## Determination of the biaxial strain in its plane at which P (single layer) attains a specified maximum zone-centre phonon frequency without LO shift

This record addresses the following question: at which biaxial strain in its plane does the maximum zone-centre phonon frequency without LO shift of P (single layer) reach 454.8 cm⁻¹, within 1.0 cm⁻¹? The answer is determined by calculations with revPBE in GPAW 26.7.0. Results exist for the settings -1.6, -0.8, 0, +0.8 and +1.6 % only. Intermediate settings were not computed.

The first run, at −0.8 %, gives 461.2 cm⁻¹. Being too high, the result calls for a second run. With no direction known from one run, +0.8 % is chosen, giving 448.2 cm⁻¹.

A linear estimate from the last two results places the target near −0.01 %. The closest setting, 0 %, gives 454.7 cm⁻¹. The search therefore ends, having required three runs in total.